### Finding a wanted longitudinal speed of sound among crystals of four elements

Which of 13 crystals of four elements has a longitudinal speed of sound of 5.3 km/s, within 0.2 km/s? I calculate the longitudinal speed of sound with PBEsol in VASP 6.6.1, one candidate at a time.

For every candidate I already know the mean atomic mass, as the following table shows.

\begin{tabular}{lr}
\hline
candidate & mean atomic mass (u) \\
\hline
Al3InSb2As2 (P-4m2) & 73.6 \\
NbPtIrRu (P4mm) & 145.3 \\
Sc2AlGaO6 (P-6m2) & 28.3 \\
BaTaSbO6 (P312) & 59.6 \\
Na2LiCo3O6 (C2/m) & 27.1 \\
Si2GeSnO8 (Imm2) & 31.3 \\
In3SbPN (P3m1) & 85.2 \\
MgSc4ZnO8 (F-43m) & 28.4 \\
VWSi2Ge2 (P4/mmm) & 72.7 \\
YTi2S4I (P4/mmm) & 55.0 \\
Li2HgSiTe4 (I-42m) & 94.1 \\
Sc2AlGaN4 (R3m) & 30.3 \\
BaHf2PbO6 (P4/mmm) & 79.8 \\
\hline
\end{tabular}

Among crystals of four elements, a higher mean atomic mass mostly goes with a lower longitudinal speed of sound, as earlier results show. This tells me which candidate to try. I begin the search with Na2LiCo3O6 and obtain a longitudinal speed of sound of 7.4 km/s. The result lies above the target. Next I take BaTaSbO6, with a higher mean atomic mass of 59.6 u, and obtain 4.8 km/s. A straight line through the last two results puts the target at a mean atomic mass of about 53.4 u. Of the crystals left, YTi2S4I comes nearest, with 55.0 u, and it gives 5.3 km/s. So this is the crystal the search was after, and I stop here.